What we set out to find was the strain along [0001] under uniaxial stress that brought the minimum direct gap of BaCO3 (R3m) to 6.97 eV within 0.02 eV, using G0W0@PBE calculations in ABINIT. The structures we used had already been relaxed with r2SCAN, a different method from the one used here. Only the settings 0, +1.5, +3 and +4.5 % are admissible for the calculations.

Our first try was at +3 %, which came out at 7.09 eV. The value was above the target, but a single point did not show the direction, so we tried +4.5 % next and got 6.96 eV. That fell inside the tolerance, and we were done after two runs. Interpolating between the runs, we found that exactly 6.97 eV would have been reached at about +4.38 %.